# Choosing the share of P replaced by Sb that gives GaP (wurtzite) a wanted lattice parameter c

The question is at which share of P replaced by Sb the lattice parameter c of GaP (wurtzite) reaches 6.2929 Å, within 0.0400 Å. Calculations with PBEsol in VASP 6.6.1 answer it. We can run calculations at the following settings only: 0, 25, 50, 87.5 and 100 %.

We begin with a run at 100 %. This gives 7.0991 Å. With the starting setting at the edge of what is available and its result above the target, the search can only proceed in one direction. It moves to 50 %, where the calculation returns 6.6987 Å.

The last step helped but did not go far enough. The next run, at 25 %, goes further. It gives 6.5055 Å. The last step went the right way but not far enough. The next run is at 0 %, further on. It gives 6.3143 Å. This value is close enough to 6.2929 Å. The search ends after four runs.